In this example, the question is which of 12 crystals that contain barium has a mean nearest-neighbour distance of 2.914 Å, within 0.020 Å. We calculate the mean nearest-neighbour distance for one candidate at a time, using PBEsol in GPAW.

We already know the mean atomic mass of all candidates. It is listed below.

| candidate | structure | mean atomic mass (u) |
|---|---|---|
| Ba3SrBi2O9 | P-3m1 | 70.8 |
| Ba2TiSnO6 | P4/mmm | 53.7 |
| Ba2HfTiO6 | Amm2 | 59.7 |
| Ba3Hf2TiO9 | P-3m1 | 64.1 |
| Ba2TaAlO6 | Fm-3m | 57.9 |
| Ba2Zr2Te3Se3 | Amm2 | 107.7 |
| BaSrTiNbO6 | F-43m | 46.2 |
| BaTi2SnO6 | Amm2 | 44.8 |
| Ba3ZrTi2O9 | P4/mmm | 49.5 |
| BaMgAsF | P4/nmm | 63.9 |
| Ba2SrWO6 | R-3 | 64.2 |
| BaHfS3 | I4/mcm | 82.4 |

What do earlier results for crystals that contain barium tell us? Mostly, a higher mean atomic mass goes together with a larger mean nearest-neighbour distance, and we will let this guide the choice.

As a first try, Ba3ZrTi2O9 gives 2.163 Å. Because the result is too low, we choose Ba2Zr2Te3Se3, whose mean atomic mass of 107.7 u is higher. Its result is 2.909 Å. This crystal matches the target, which ends the search after two runs.